**Which of the crystals that contain thallium reaches a chosen volume per atom**

This section searches 13 crystals that contain thallium for a volume per atom of 22.17 Å³, with a tolerance of 0.50 Å³. We compute the volume per atom of one candidate after another with PBE in GPAW.

Before any calculation, we have the mean atomic mass of every candidate, as follows.

\begin{tabular}{lr}
\hline
candidate & mean atomic mass (u) \\
\hline
CaTl2Si2 (P4mm) & 101.0 \\
Li2AlTl (Heusler) & 61.3 \\
Ga4Tl4TeSe6S (Amm2) & 108.1 \\
TiZnTl2S4 (C2/m) & 81.3 \\
ZrTlCuS3 (Cmcm) & 75.9 \\
TlCuSe2 (I-42d) & 106.5 \\
ZnCrTlFe (P4mm) & 94.4 \\
NaTl2Bi (Heusler) & 160.2 \\
KTlF4 (I4/mcm) & 53.2 \\
KTlO2 (R-3m) & 68.9 \\
InTl2SbS4 (P-42c) & 96.7 \\
Ca3TlN (Pm-3m) & 67.7 \\
GaTlSeS (P4/mmm) & 96.3 \\
\hline
\end{tabular}

Among crystals that contain thallium, a higher mean atomic mass mostly goes with a larger volume per atom, as earlier results show. The search uses this relation to choose its candidates. We begin with Li2AlTl, which gives 18.26 Å³. Too low a value calls for a higher mean atomic mass. With 81.3 u, TiZnTl2S4 fits, and its calculation yields 22.24 Å³. Here the result agrees with the target of 22.17 Å³, which identifies this crystal as the one sought.